## Adjusting pressure to reach a chosen volume per atom in Y3CF5 (P-62m)

This search varies the pressure for Y3CF5 (P-62m). The target volume per atom is 13.7 Å³, within 0.1 Å³. Each run is a calculation with r2SCAN in VASP 6.6.1. Only the settings 0, 2, 4 and 6 GPa can be computed.

Run 1 is at 0 GPa. It gives 14.4 Å³.

The value so far is too high. Since pressure lowers the volume per atom, the next setting is 2 GPa. It gives 14.0 Å³.

From the last two runs, a straight line puts the target at about 3.5 GPa. At 4 GPa, the closest setting, the run gives 13.7 Å³.

The target 13.7 Å³ is met within the tolerance. The search ends here.